The target is a maximum atomic spin moment of 1.594 μB for MnB2 (P6/mmm), within 0.010 μB. The setting to vary is the biaxial strain in the (11-20) plane. Each run uses AM05 in Quantum ESPRESSO 7.5. Relaxation of the structures was done earlier, with PBE. The available settings are -3.6, -2.4, -1.2 and 0 %, and no others.

The calculation at 0 % comes first. It gives 1.731 μB. The first run sat at an end of the range. Its value was too high. So only the settings on one side are left. We try -2.4 % next and get 1.617 μB. The value moved toward the target but did not reach it. A run further on, at -3.6 %, gives 1.562 μB. The results for -3.6 % and -2.4 % bracket 1.594 μB. Both miss the tolerance. We report -2.4 % as the closest, with 1.617 μB. A straight line through the two results gives about -2.9 % for the target.